The task is to find the biaxial strain in the (10-10) plane at which BN (wurtzite) has a minimum direct gap of 7.735 eV, within 0.030 eV. The runs use PBEsol in GPAW. The calculations can be done at -3, -2, -1 and 0 % and at no other setting.

A first calculation at 0 % yields 8.223 eV. A value that is too high at an end setting leaves one direction open. The search takes that direction. -1 % gives 8.183 eV. The step was in the right direction. It was too small. At -3 % the value is 7.718 eV. The tolerance is met. The search stops here.